Calculations with HISS in the unnamed plane-wave code are made for one candidate at a time to find which of 8 crystals that contain copper has a Fermi velocity of 10.65 ×10⁵ m/s to within 0.30 ×10⁵ m/s. For each candidate, the volume per atom from earlier calculations is as follows.

```
candidate  structure  volume per atom (Å³)
Cu2Ir      CdI2 type                 12.74
CuAu2         I4/mmm                 15.70
Cu2Rh      CdI2 type                 12.57
CuRh2         I4/mmm                 13.07
CuPd       CsCl type                 13.51
CuAg2         I4/mmm                 15.88
Al2CuIr      Heusler                 13.25
TiCu          P4/nmm                 14.12
```

Guiding rule, from earlier results for crystals that contain copper: the volume per atom and the Fermi velocity mostly rise together, so a larger volume per atom points to a higher Fermi velocity. Run 1: CuPd, 11.11 ×10⁵ m/s. This is too high, so a crystal with a smaller volume per atom is next: Al2CuIr, with 13.25 Å³. It gives 10.52 ×10⁵ m/s. That matches the target of 10.65 ×10⁵ m/s, so this crystal is the one sought. The search is complete after two runs.